Among 10 crystals that contain ruthenium, I'm looking for one whose degree of spin polarisation near the Fermi level comes to 14 %, within 1 %. Method: AM05 in VASP, one candidate per run. All structures come from an earlier relaxation with PBE. Known mean atomic mass for all candidates:

| candidate | mean atomic mass (u) |
|---|---|
| NbRuO4 (Cmmm) | 43 |
| HfRuPb2O6 (P4/mmm) | 79 |
| SrRuO3 (Imma) | 47 |
| TiRuO4 (Cmmm) | 35 |
| NiAgRu (Fmm2) | 89 |
| Cr2AuRuO4 (C2/m) | 58 |
| BaSrRu2O6 (Fm-3m) | 52 |
| SrRuO3 (I4/mcm) | 47 |
| Al3CoCuRu (Amm2) | 51 |
| PdRuGe (P4/nmm) | 93 |

Past results on crystals that contain ruthenium point one way. A higher mean atomic mass usually comes with a lower degree of spin polarisation near the Fermi level, and that helps decide what to try. First candidate: NbRuO4. Its degree of spin polarisation near the Fermi level comes out at 40 %. Too high. Going to a higher mean atomic mass, I picked HfRuPb2O6 (79 u), which gives 9 %. That's too low, so next is a crystal with a lower mean atomic mass: BaSrRu2O6, at 52 u. It gives 14 %. This crystal fits the target of 14 %. The search ends here.